### Finding the share of Ta replaced by Mo that gives TaB2 (P6/mmm) a chosen density

We want to know at which share of Ta replaced by Mo the density of TaB2 (P6/mmm) reaches 10.233 g/cm³, within 0.300 g/cm³. We answer this with PET-OMAD-S calculations in UPET 0.3.1. Runs are available at 0, 33.3, 66.7 and 100 % and at no other settings.

The first run, at 100 %, gives 7.540 g/cm³. With the starting setting at the edge of what is available and its result below the target, the search can only proceed in one direction. It moves to 33.3 %, where the calculation returns 10.835 g/cm³. With the target between the values at 33.3 % and 100 %, the next setting is 66.7 %, inside that range, and it yields 9.210 g/cm³. Since 33.3 % and 66.7 % are neighbours among the available settings and the target of 10.233 g/cm³ lies between their results, there is nothing further to try. Neither result is within the tolerance. The nearer one belongs to 33.3 %, at 10.835 g/cm³. Interpolating linearly between them, the target would be met at roughly 46 %.